We ask which of 10 crystals of four elements has a volume per atom of 15.04 Å³, within 0.20 Å³. The volume per atom is calculated with LDA in VASP, one candidate at a time.

Each candidate's mean atomic mass, known beforehand, appears in the table below.

```json
[
  {"candidate": "Li2TaNbN4", "structure": "C2/m", "mean atomic mass (u)": 43.0},
  {"candidate": "Ta2MoCN2", "structure": "Amm2", "mean atomic mass (u)": 83.0},
  {"candidate": "Ba6GeSnO2", "structure": "P4/mmm", "mean atomic mass (u)": 104.7},
  {"candidate": "AlB2PN2", "structure": "P-6m2", "mean atomic mass (u)": 17.9},
  {"candidate": "LuNi2B2C", "structure": "I4/mmm", "mean atomic mass (u)": 54.3},
  {"candidate": "Y2MnAlO6", "structure": "P4/mmm", "mean atomic mass (u)": 35.6},
  {"candidate": "YTi2NbO8", "structure": "I-4", "mean atomic mass (u)": 33.8},
  {"candidate": "Ti2TaPd3Ge3", "structure": "Amm2", "mean atomic mass (u)": 90.4},
  {"candidate": "TaMoSiC", "structure": "R3m", "mean atomic mass (u)": 79.2},
  {"candidate": "SrGaSO2", "structure": "P4/mmm", "mean atomic mass (u)": 44.3}
]
```

For crystals of four elements, earlier results indicate that the volume per atom is mostly larger where the mean atomic mass is higher. This relation helps in choosing which candidate to try. We begin with Li2TaNbN4, for which the calculation gives 9.98 Å³. This is too low, so a crystal with a higher mean atomic mass is chosen next: TaMoSiC, with a mean atomic mass of 79.2 u. It gives 13.14 Å³. A straight line through the last two results puts the target at a mean atomic mass of about 101.0 u. Among the remaining candidates, Ba6GeSnO2 comes nearest, at 104.7 u, and it gives 30.26 Å³. From a linear estimate based on the last two results, the target should lie at a mean atomic mass near 82.0 u. The nearest remaining candidate, Ta2MoCN2 at 83.0 u, gives 11.05 Å³. Drawing a straight line through the two most recent results, the target corresponds to a mean atomic mass of roughly 87.5 u. Of the candidates left, Ti2TaPd3Ge3 (90.4 u) is nearest, and its result is 15.00 Å³. With Ti2TaPd3Ge3 at 15.00 Å³, the target is met.